### Selecting from crystals of space group Pnnm by maximum zone-centre phonon frequency without LO shift

We have 12 crystals of space group Pnnm and want one with a maximum zone-centre phonon frequency without LO shift of 199.4 cm⁻¹, within 20.0 cm⁻¹. The maximum zone-centre phonon frequency without LO shift is calculated for one candidate at a time, with SevenNet-l3i5 using SevenNet. We start from the mean atomic mass, which is known for all candidates. It is listed here:

<table>
<tr><th>candidate</th><th>mean atomic mass (u)</th></tr>
<tr><td>NiPtSn2</td><td>123</td></tr>
<tr><td>LiPtGe2</td><td>87</td></tr>
<tr><td>CuAuSn2</td><td>124</td></tr>
<tr><td>FeSe2</td><td>71</td></tr>
<tr><td>AuPtGe2</td><td>134</td></tr>
<tr><td>MnCrSb2</td><td>88</td></tr>
<tr><td>SiC</td><td>20</td></tr>
<tr><td>La4Se3N2</td><td>91</td></tr>
<tr><td>La4N2O3</td><td>70</td></tr>
<tr><td>RuAs2</td><td>84</td></tr>
<tr><td>La4Te3N2</td><td>107</td></tr>
<tr><td>GeC</td><td>42</td></tr>
</table>

Since earlier results for crystals of space group Pnnm show that a higher mean atomic mass mostly goes with a lower maximum zone-centre phonon frequency without LO shift, we can use the mean atomic mass to guide the choice.

The first candidate is GeC, with a maximum zone-centre phonon frequency without LO shift of 1008.7 cm⁻¹. This is above the target. A higher mean atomic mass should help. AuPtGe2 has a mean atomic mass of 134 u, and its result is 212.3 cm⁻¹. This matches the target within the tolerance, so this crystal is the one we were looking for.